Screening of crystals of space group Immm for a wanted band gap

Among 8 crystals of space group Immm, one with a band gap of 1.77 eV, within 0.08 eV, is sought. The band gap is calculated for one candidate after another with PBEsol in FLEUR. Structures relaxed previously with HSE06 were used for these calculations. The table below gives the mean atomic mass, which is known beforehand for each candidate.

```
candidate	mean atomic mass (u)
TiSn3O8	44.3
Mg3Te2Se	67.8
HfVSn2O8	49.6
SiGe2SnO8	35.0
Ti3SnO8	32.5
Li9BiSb2	42.9
MgSn2S3	59.7
MgPb2S3	89.1
```

Among crystals of space group Immm, a smaller band gap is mostly seen where the mean atomic mass is higher, according to earlier results. This guides the selection. A band gap of 0.58 eV is obtained for the first candidate, MgPb2S3. The result falls short of the target, and a candidate with a lower mean atomic mass is therefore chosen, namely MgSn2S3 (59.7 u). It yields 0.00 eV. For MgSn2S3, the value departs from the target against expectation. Evidently more than the mean atomic mass matters, and further candidates are calculated. As the value is too low, Ti3SnO8 is calculated next, its mean atomic mass being lower at 32.5 u. The result is 1.75 eV. With this result, the search is concluded. This crystal meets the target.